# Finding the pressure that gives Zr3WMo2N6 (P3m1) a target lattice parameter a

We looked for the pressure that brings the lattice parameter a of Zr3WMo2N6 (P3m1) to 2.984 Å (tolerance 0.004 Å), calculating with PBE in VASP 6.6.1. Calculations can only be run at the following settings: 0, 5, 10, 15 and 20 GPa.

Starting at 0 GPa, we obtain 3.002 Å. Because pressure usually shortens the lattice parameters, a result that is too high calls for a move towards 5 GPa. That run gives 2.981 Å. That meets the tolerance, and the search finishes after two runs. An interpolation puts exactly 2.984 Å at about 4.29 GPa.